Finding the share of In replaced by Al that gives GaIn3O6 (R3) a target lattice parameter c

The task is to find the share of In replaced by Al that gives GaIn3O6 (R3) a lattice parameter c of 14.079 Å, to within 0.100 Å. The runs use MACE-MPA-0+D3(BJ) in MACE 0.3.16. Calculations are available only at the following settings: 0, 33.3, 66.7 and 100 %.

At 0 %, the result is 14.334 Å. Starting at an extreme setting gave a value above the target. The remaining candidates therefore all lie on one side, and 33.3 % is tried next. The result is 13.677 Å. Neither 0 % nor 33.3 % gives a result within the tolerance, although the target of 14.079 Å falls between them and no setting lies in between. Of the two, 0 % comes closer, with 14.334 Å. A straight line through both results meets the target at roughly 13 %.